Finding the pressure for a target minimum direct gap in Li2TaNbO6 (R3)

The workflow varies the pressure for Li2TaNbO6 (R3). It stops when the calculated minimum direct gap is within 0.01 eV of 5.58 eV. All runs use HSE06@PBE in GPAW 26.7.0. Before these calculations, the structures had been relaxed with PBEsol. The available settings are limited to 0, 1.5, 3, 4.5 and 6 GPa.

A first calculation is made at 0 GPa. It returns 5.51 eV. The first run used the setting at one end of the range, and its value is too low. Only settings on one side of it remain. The next run uses 1.5 GPa. It gives 5.54 eV.

Fitting a straight line to the last two runs gives an estimate of 3.5 GPa. The run is made at 3 GPa, the nearest available setting. The result is 5.58 eV. The result is close enough to the target. The search finishes after three runs.

Each run of the workflow has one row in the table below. The rows keep the order of the runs.

```
pressure (GPa)  minimum direct gap (eV)
0                                  5.51
1.5                                5.54
3                                  5.58
```